The density of states near the Fermi level of crystals of space group R3m that contain carbon: a screening

We search 12 crystals of space group R3m that contain carbon for one whose density of states near the Fermi level equals 0.14 states/eV per atom within 0.01 states/eV per atom. Each candidate in turn gets a calculation with rev-vdW-DF2 in Quantum ESPRESSO. Each candidate comes with a known mean atomic mass, as listed below:

| candidate | mean atomic mass (u) |
|---|---|
| Si3GeSnC3 | 39.0 |
| B2TeC | 40.3 |
| BeGeTeC | 55.3 |
| Sn2C3 | 54.7 |
| WC | 97.9 |
| GeSn4C5 | 60.8 |
| Si3Ge2SnC2 | 46.5 |
| Hf2Si3Sn2C3 | 71.5 |
| Si4GeC3 | 27.6 |
| HfSnPbC | 129.1 |
| Si3Sn2C5 | 38.2 |
| MoGeSnC | 74.8 |

Earlier results for crystals of space group R3m that contain carbon show that those with a higher mean atomic mass mostly have a higher density of states near the Fermi level, and this guides the choice of the next candidate.

1. For Si3Ge2SnC2, the first candidate, the calculated density of states near the Fermi level is 0.24 states/eV per atom.
2. Since the value is too high, we choose Si3Sn2C5, with a lower mean atomic mass of 38.2 u. The calculation gives 0.14 states/eV per atom.

That matches the target of 0.14 states/eV per atom, and the search stops after two runs.